### The share of Zr replaced by Sn at which ZrO2 (P4_2/nmc) reaches the wanted mean nearest-neighbour distance

The mean nearest-neighbour distance of ZrO2 (P4_2/nmc) should come to 2.118 Å, within 0.006 Å. I searched for the share of Zr replaced by Sn that does this, using rigid-ion Morse in LAMMPS 22 Jul 2025. We can only run it at 25, 50, 75 and 100 %.

The first run, at 50 %, gave 2.016 Å. The value was too low. With one point I didn't know the direction, so I tried 100 %. That gave 1.989 Å. That step made it worse. I tried 25 % on the opposite side. The result was 2.117 Å. This lies within the tolerance of the target. The search took three runs.